### Finding the biaxial strain in the (11-20) plane that gives Zr2HfCN2 (P3m1) a set density

For Zr2HfCN2 (P3m1), the biaxial strain in the (11-20) plane that gives a density of 9.138 g/cm³, within 0.020 g/cm³, is sought with PBE calculations in Quantum ESPRESSO. Runs can be made at -3, -2, -1 and 0 % and at no other settings.

Starting at 0 % gives 9.018 g/cm³. The current value is too low. As stretching a crystal usually lowers its density, the search steps to −1 % and obtains 9.144 g/cm³. That is close enough to 9.138 g/cm³, within tolerance, so no further run is made. Between runs, interpolation places exactly 9.138 g/cm³ near −0.95 %.